Calculations with HSE06 in VASP, carried out for one candidate at a time, are used to find which of 13 single layers has an electron affinity of 3.679 eV within 0.080 eV. Before these calculations, the structures had been relaxed using PBE. The table below lists the band gap of each candidate, taken from earlier calculations.

```json
[
  {"candidate": "ZnS", "band gap (eV)": 3.83},
  {"candidate": "VReSe4", "band gap (eV)": 1.49},
  {"candidate": "Y2Se2O", "band gap (eV)": 0.83},
  {"candidate": "CuI", "band gap (eV)": 3.44},
  {"candidate": "Pb3Br4Cl2", "band gap (eV)": 3.75},
  {"candidate": "Hf2Se3S", "band gap (eV)": 1.39},
  {"candidate": "AlGa5Te5Se", "band gap (eV)": 2.11},
  {"candidate": "ZnSe", "band gap (eV)": 0.92},
  {"candidate": "BiSbSeS2", "band gap (eV)": 1.17},
  {"candidate": "ZnO", "band gap (eV)": 2.21},
  {"candidate": "SbAsN2", "band gap (eV)": 2.74},
  {"candidate": "P2Te2S", "band gap (eV)": 1.05},
  {"candidate": "ZnSnI4", "band gap (eV)": 2.37}
]
```

In earlier work on single layers, crystals with a larger band gap were mostly found to have a smaller electron affinity. The search uses this tendency to select candidates.

For the first candidate, BiSbSeS2, the calculation gives 5.008 eV.

This is too high, so a crystal with a larger band gap is taken next: ZnSnI4, whose band gap is 2.37 eV. It gives 3.701 eV.

This crystal is therefore the one sought, and the search ends.